Finding the thickness of a film with (10-10) faces for a set mean nearest-neighbour distance in AlCuO2 (P6_3/mmc)

The task is to find the thickness of a film with (10-10) faces that brings the mean nearest-neighbour distance of AlCuO2 (P6_3/mmc) to 1.8299 Å, within 0.0010 Å. Each run uses r2SCAN+D3(BJ) in the unnamed plane-wave code. Runs are possible at 4.9, 7.4, 9.9 and 12.3 Å only.

Starting at 12.3 Å, the calculation gives 1.8501 Å.

The first result, from a setting at the end of the range, lies above the target. The remaining settings all lie on one side, and the search picks 7.4 Å from them. This run returns 1.8429 Å.

The direction is right, the step too small. The next run, at 4.9 Å, gives 1.8304 Å.

This result is close enough to 1.8299 Å, and the search ends after three runs.